### Search among crystals of the NiAs type for a wanted Fermi velocity

Calculations with WC in FLEUR MaX-R8.1 were run one candidate at a time to find which of 13 crystals of the NiAs type had a Fermi velocity of 4.09 ×10⁵ m/s, within 0.20 ×10⁵ m/s. Structural relaxation had been carried out earlier with PBE, and the relaxed structures were used as given. For all candidates, the mean atomic mass was available in advance, as listed in the following table.

```json
[
  {"candidate": "GaBi", "mean atomic mass (u)": 139},
  {"candidate": "NiS", "mean atomic mass (u)": 45},
  {"candidate": "CrP", "mean atomic mass (u)": 41},
  {"candidate": "PtBi", "mean atomic mass (u)": 202},
  {"candidate": "NbN", "mean atomic mass (u)": 53},
  {"candidate": "CrPb", "mean atomic mass (u)": 130},
  {"candidate": "PdBi", "mean atomic mass (u)": 158},
  {"candidate": "CrAs", "mean atomic mass (u)": 63},
  {"candidate": "PtSn", "mean atomic mass (u)": 157},
  {"candidate": "WC", "mean atomic mass (u)": 98},
  {"candidate": "PtSb", "mean atomic mass (u)": 158},
  {"candidate": "FeS", "mean atomic mass (u)": 44},
  {"candidate": "CrSe", "mean atomic mass (u)": 65}
]
```

The choice of the next candidate followed earlier results for crystals of the NiAs type, in which a higher mean atomic mass was mostly accompanied by a higher Fermi velocity.

The calculation for the first candidate, FeS, gave 2.50 ×10⁵ m/s.

Since the value was too low, the next candidate had a higher mean atomic mass. This was CrSe, with a mean atomic mass of 65 u, and it gave 3.46 ×10⁵ m/s.

The result was below the target, and we moved to a higher mean atomic mass with WC (98 u), which gave 3.85 ×10⁵ m/s.

A linear estimate based on the last two results gave a mean atomic mass of about 118 u. CrPb, with 130 u, came nearest of the candidates left and gave 4.16 ×10⁵ m/s.

This was the crystal we had been looking for, and the search ended there.